# The pressure required for a given Fermi velocity of Co2PI (P-6m2)

The aim is to establish the pressure for which the Fermi velocity of Co2PI (P-6m2) lies within 0.030 ×10⁵ m/s of 3.021 ×10⁵ m/s. To this end, runs at several settings were made with PBE in SIESTA. Only the settings 0, 5, 10 and 15 GPa are accessible to calculation.

A first calculation at 0 GPa yields 2.793 ×10⁵ m/s.
A value that is too low at the extreme setting used first confines the search to one side. Accordingly, the next run is made at 10 GPa and gives 3.103 ×10⁵ m/s.
With the target between the values found at 0 GPa and 10 GPa, the search continues at 5 GPa, which gives 2.967 ×10⁵ m/s.
For the neighbouring settings 5 GPa and 10 GPa, the results lie on either side of the target of 3.021 ×10⁵ m/s. Neither is close enough to it. A linear estimate puts the target at about 7.0 GPa, and the closest of the available settings is 5 GPa, which gives 2.967 ×10⁵ m/s.

The table below records each run in the sequence in which it was performed.

```
pressure (GPa)	mean Fermi velocity (×10⁵ m/s)
0	2.793
10	3.103
5	2.967
```